Finding a crystal among crystals that contain aluminium that has the wanted band gap

The aim is to find, among 11 crystals that contain aluminium, one with a band gap of 0.98 eV, within 0.20 eV. We calculate the band gap for one candidate at a time with LDA in CP2K 2026.2.

Earlier calculations have already provided the mean nearest-neighbour distance for all candidates. They are:

| candidate | structure | mean nearest-neighbour distance (Å) |
|---|---|---|
| AlBSb2 | Pmma | 2.23 |
| AlAs | NiAs type | 2.60 |
| Al2CuAg | P4mm | 2.63 |
| Al3InN4 | P3m1 | 1.90 |
| Al2GaInP4 | P-4m2 | 2.37 |
| AlBN2 | Pmc2_1 | 1.64 |
| Al2In3As3N2 | Cm | 2.17 |
| AlGaO3 | R32 | 1.88 |
| ScAlN2 | P3m1 | 1.92 |
| GaAlN2 | Cmmm | 1.88 |
| Al4Te2SeS | Pm | 2.44 |

For crystals that contain aluminium, earlier results point to a rule: a larger mean nearest-neighbour distance usually means a smaller band gap. That guides the choice of candidates. Starting with ScAlN2, we get 3.25 eV. That is too high, so next comes a crystal with a larger mean nearest-neighbour distance: Al2GaInP4, at 2.37 Å. It gives 1.46 eV. The last two results, joined by a straight line, point to a mean nearest-neighbour distance near 2.49 Å. Of the remaining crystals, Al4Te2SeS fits best (2.44 Å). Its result is 0.88 eV. This is the crystal the search was after, found after three runs.